Screening crystals that contain aluminium for a target bulk modulus

We screen 11 crystals that contain aluminium for a bulk modulus of 232.13 GPa, within 6.00 GPa, calculating one candidate after another with PBE in VASP 6.6.1.

Each candidate's formation energy, as obtained in earlier calculations, is given in the table.

```
candidate    structure  formation energy (eV/atom)
Al2O3             R-3c                      −3.021
Al6As5P           P31m                      −0.505
AlCuWMo          F-43m                       0.166
Al2InSb2As        P3m1                      −0.170
AlPt         CsCl type                      −0.928
AlGa2Sb3          Imm2                      −0.160
Ta3Al5          P4/mmm                      −0.229
Sc2AlInN4         Cmmm                      −1.068
SrAl2Ga2         P-3m1                      −0.191
Al2Ga2SbAs3         Pm                      −0.328
ScAlO3             R3m                      −3.247
```

For crystals that contain aluminium, earlier results show that a higher formation energy mostly goes with a lower bulk modulus, and the choice of candidates follows this.

1. We start with AlPt, which gives 185.75 GPa.
2. The value is below the target. A candidate with a lower formation energy, Sc2AlInN4 at −1.068 eV/atom, gives 193.47 GPa.
3. The result is too low. Next is Al2O3, whose formation energy is lower (−3.021 eV/atom), giving 231.27 GPa.

This crystal satisfies the target within tolerance and is the one sought.